Which of the crystals of space group Pm-3 reaches the wanted formation energy

We search 17 crystals of space group Pm-3 for a formation energy of -0.7914 eV/atom within 0.0400 eV/atom, running PBE in Quantum ESPRESSO for one candidate after another. The table lists the volume per atom of each candidate, taken from earlier calculations.

\begin{tabular}{lr}
\hline
candidate & volume per atom (Å³) \\
\hline
Nb6SiAs & 16.83 \\
GaMo6As & 15.21 \\
V6SiAs & 13.13 \\
Ta6AuSb & 18.30 \\
Nb6AlIn & 18.16 \\
SrCaPt6O8 & 12.75 \\
AlMo6Sn & 16.06 \\
CaPt6PbO8 & 12.85 \\
AlMo6Ge & 15.26 \\
Nb6AlSb & 18.07 \\
CaMgPt6O8 & 12.31 \\
Nb6HgSn & 18.73 \\
Ta6AlSb & 18.14 \\
V6NiCu & 12.87 \\
GaMo6Sb & 16.00 \\
GaMo6Bi & 16.43 \\
Nb6ZnSn & 18.12 \\
\hline
\end{tabular}

The choice of candidate follows a trend seen in earlier results for crystals of space group Pm-3: a larger volume per atom mostly comes with a higher formation energy.

1. The search begins with Nb6SiAs, whose formation energy is -0.3731 eV/atom.
2. Above the target, so the search turns to a smaller volume per atom. V6SiAs, at 13.13 Å³, yields -0.4643 eV/atom.
3. The result is above the target. We move to a smaller volume per atom and try CaMgPt6O8 (12.31 Å³), which gives -0.9203 eV/atom.
4. The last two results, on a straight line, reach the target at a volume per atom of about 12.54 Å³. We take SrCaPt6O8 (12.75 Å³), the nearest remaining, and get -1.0445 eV/atom.
5. SrCaPt6O8 goes against the rule of thumb: its result is further from the target, so other factors besides the volume per atom matter. Since the value is too low, we choose V6NiCu, whose volume per atom is larger at 12.87 Å³. The result is -0.0620 eV/atom.
6. That is too high, so a crystal with a smaller volume per atom comes next: CaPt6PbO8, with a volume per atom of 12.85 Å³. It gives -0.7684 eV/atom.

This is the crystal the search was looking for.